The question here is which biaxial strain in the (0001) plane brings the mean nearest-neighbour distance of AlGa2Sb2P (P3m1) to 2.5191 Å, within 0.0010 Å. We answer it with PET-MAD-S 1.6 calculations in UPET. The choice is limited to the settings that can actually be calculated, namely 0, +0.75, +1.5 and +2.25 %.

A first calculation at 0 % yields 2.5101 Å. With the current value too low, we can use a simple physical fact. Stretching a crystal usually moves its atoms apart. Following this, the search moves to +1.5 % and obtains 2.5269 Å. A linear estimate from the last two runs points to about +0.80 %. The nearest setting we can use is +0.75 %, and it gives 2.5185 Å. This is close enough to the target of 2.5191 Å, and the search stops.

For reference, here are all the runs, in the order they were carried out.

```
strain (%)	mean nearest-neighbour distance (Å)
0	2.5101
1.5	2.5269
0.75	2.5185
```